Using HSE06 in VASP, we look through 14 crystals that contain magnesium one by one for a mean nearest-neighbour distance of 2.395 Å, within 0.030 Å. For every candidate, the mean atomic mass is known in advance and is listed below.

| candidate | structure | mean atomic mass (u) |
|---|---|---|
| Na2MgSnSe3S | Cm | 57.25 |
| MgHg3Se2S2 | R3m | 106.02 |
| Mg2HgC3N6 | C2/m | 30.77 |
| MgAuSb | half-Heusler | 114.35 |
| Mg2AlAgS4 | I-42m | 38.96 |
| MgWN2 | P6_3/mmc | 59.04 |
| MgAg2SiTe4 | I-4 | 97.32 |
| MgGeN2 | I-42d | 31.24 |
| MgSnAs2 | I-42d | 73.21 |
| Mg2AlAgS4 | I-4 | 38.96 |
| MgSiAs2 | I-42d | 50.56 |
| Mg4Te3S | Cm | 64.01 |
| MgGeSb2 | I-42d | 85.11 |
| MgGa2SiAs4 | Ama2 | 61.44 |

The choice is guided by earlier results for crystals that contain magnesium, in which candidates with a higher mean atomic mass mostly have a larger mean nearest-neighbour distance.

The first candidate is MgGeSb2, and its mean nearest-neighbour distance comes out as 2.692 Å.

Too high, then, so we look for a lower mean atomic mass and pick MgGa2SiAs4 (61.44 u). The result is 2.401 Å.

This is the crystal in question, found after two runs.